To find which of 11 crystals that contain sulfur has a band gap of 1.964 eV within 0.100 eV, I calculated the candidates one by one using VASP 6.6.1 at the mTASK level. All structures had first been relaxed using HSE06.

The candidates and their known mean atomic masses are as follows.

```
candidate          mean atomic mass (u)
Ag2GeS3 (Cmc2_1)                  64.09
GeS2 (I-42d)                      45.58
CdS (zinc blende)                 72.23
CuCSN (P6_3mc)                    30.41
Cu4SiGeS6 (P1)                    45.60
ZnCu2GeS4 (Ama2)                  49.17
RhSbS (P2_13)                     85.58
In2S3 (R-3c)                      65.16
Li2InBS4 (I-4)                    33.47
ZnS (wurtzite)                    48.72
InAu2BS4 (I-4)                    80.98
```

Earlier results for crystals that contain sulfur show that those with a higher mean atomic mass mostly have a smaller band gap, and I used this to guide the choice.

A first calculation for InAu2BS4 gave 0.968 eV. The value was too low. In2S3 has a lower mean atomic mass (65.16 u) and gave 1.896 eV. Its value matches the target of 1.964 eV within the tolerance, so this is the crystal I was looking for.